The question is which pressure brings the density of NaTaN2 (R-3m) to 8.452 g/cm³, within 0.030 g/cm³. Runs with PBEsol in VASP are used to find it. Only the settings 0, 2.5, 5, 7.5 and 10 GPa are accessible in the calculations.

A first calculation is made at 2.5 GPa. It yields 8.294 g/cm³. The last result was too low. The correction follows from the fact that pressure raises the density. The next run was made at 5 GPa. This gave 8.434 g/cm³. This result lies within the tolerance, so the search ends here.